**Target density in crystals that contain tantalum**

Target: a density of 6.466 g/cm³, within 0.400 g/cm³. Candidates: 14 crystals that contain tantalum. Method: BLYP in SIESTA, one candidate at a time. For all candidates, the mean atomic mass is known in advance:

```
candidate   structure  mean atomic mass (u)
Ta2O5            Pmmn                 63.13
Ta6CN2           P312                125.08
Ta5VN6            P-6                 86.64
Ta2O5          I4/mmm                 63.13
NaTaO3         P4/mbm                 50.39
Ta2Ni          I4/mcm                140.20
TaNb4VN6          P-6                 57.30
Na2TaNbO6          C2                 41.58
ScTaPd2Ge2        R3m                 97.33
Ti2TaVO8         Immm                 37.97
Sr2TaBiO6      P4/mmm                 66.12
ScTaPd2Pb2        R3m                142.19
Ti3Ta2Ru5        P2/m                101.09
TaN           WC type                 97.48
```

The search relies on a rule for crystals that contain tantalum. From earlier results, those with a higher mean atomic mass mostly show a higher density.

We start with Ta2O5 (Pmmn). It gives 7.251 g/cm³. This is too high. So a crystal with a lower mean atomic mass is next: TaNb4VN6, with 57.30 u. It gives 8.137 g/cm³. The result for TaNb4VN6 moved away from the target, against the rule of thumb. So mean atomic mass is not all that counts. The search goes on. To bring the value down, Na2TaNbO6 is chosen for its lower mean atomic mass (41.58 u). Result: 4.787 g/cm³. A straight line through the last two results points to a mean atomic mass of about 49.46 u. So NaTaO3, with 50.39 u, is next. This gives 6.678 g/cm³. This crystal meets the target of 6.466 g/cm³. The search ends here.